Here the task is to tune the biaxial strain in the (001) plane until the strain normal to the plane of CaLi4N2 (I4_1/amd) is 1.33 %, within 0.10 %. The runs are done with SevenNet-l3i5 in SevenNet. You can only run the calculation at the following settings: -2.4, -1.2, +1.2 and +2.4 %.

Starting at +1.2 %, we obtain -0.63 %. We move to -2.4 %, since the value so far is too low and a crystal that is stretched in a plane usually gets thinner across it. This run gives 1.34 %. That is close enough to the target of 1.33 %, and we stop after two runs. By interpolation, the setting for exactly 1.33 % is about -2.38 %.